Search for the share of In replaced by Ga at which InSb (zinc blende) reaches a target longitudinal speed of sound

At which share of In replaced by Ga does the longitudinal speed of sound of InSb (zinc blende) reach 3.12 km/s, within 0.01 km/s? Calculations with SevenNet-l3i5 in SevenNet answer this. No settings other than 0, 25, 50, 75 and 100 % are available for runs.

At 0 % the result is 3.16 km/s. The result of the first run, made at an end of the range, is too high. Only settings on one side are left, and 50 % comes next, giving 3.12 km/s. With 3.12 km/s, the run at 50 % meets the target after two runs.